We seek, among 11 crystals of space group R3, one with a lattice parameter a of 5.6777 Å (tolerance 0.0200 Å). Candidates are calculated one by one with SevenNet-l3i5+D3(BJ) in SevenNet. The table gives the known mean atomic mass of each candidate.

\begin{tabular}{lr}
\hline
candidate & mean atomic mass (u) \\
\hline
ScAlGa2O6 & 31 \\
Y2ScInO6 & 43 \\
Li2TaNbO6 & 38 \\
GaIn3O6 & 51 \\
LaScFeBiO6 & 54 \\
Mg2GeSnO6 & 34 \\
Sc3SbO6 & 35 \\
AlGaIn2O6 & 42 \\
Sc2GaInO6 & 37 \\
LaYScAlO6 & 40 \\
HfZn2GeO6 & 48 \\
\hline
\end{tabular}

For crystals of space group R3, earlier results show the lattice parameter a is mostly larger where the mean atomic mass is higher. That points the way. The first candidate is LaYScAlO6. Its lattice parameter a comes out at 5.6291 Å. Below target, so the next candidate has a higher mean atomic mass. This is AlGaIn2O6, at 42 u, giving 5.2352 Å. Against expectation, AlGaIn2O6 moved away from the target. The mean atomic mass is therefore not decisive on its own. The search continues. Since the value falls short of the target, we choose a higher mean atomic mass: GaIn3O6 (51 u), which gives 5.4270 Å. Since the value falls short of the target, we choose a higher mean atomic mass: LaScFeBiO6 (54 u), which gives 5.6898 Å. This crystal therefore meets the requirement, which ends the search.